The aim is to identify, among 8 crystals of three elements, a crystal with an effective hole mass of 0.357 mₑ within 0.030 mₑ, calculating the effective hole mass of one candidate after another with LAK in VASP 6.6.1. All structures were first relaxed with HSE06, and the properties were then calculated on those geometries. The table below lists the minimum direct gap for each candidate, taken from earlier calculations.

| candidate | minimum direct gap (eV) |
|---|---|
| SrB2C2 (I4/mcm) | 0.884 |
| MgZn2P2 (P-3m1) | 2.099 |
| Mg3Hg2Se5 (I-4m2) | 1.184 |
| SrAg2S2 (I4_1/amd) | 2.733 |
| Si5SnN8 (Pm) | 4.162 |
| ZnGeSb2 (I-42d) | 0.341 |
| MgSiP2 (I-42d) | 1.996 |
| Si2N2O (Cmc2_1) | 5.591 |

Earlier results for crystals of three elements point to a tendency for the effective hole mass to be larger when the minimum direct gap is larger, and the search makes use of this.

First to be calculated is SrAg2S2, which comes out at 0.572 mₑ.

As the result is too high, the search moves to a smaller minimum direct gap and takes MgZn2P2 (2.099 eV), which comes out at 0.355 mₑ.

This meets the target of 0.357 mₑ within the tolerance, so this crystal is the match, after two runs.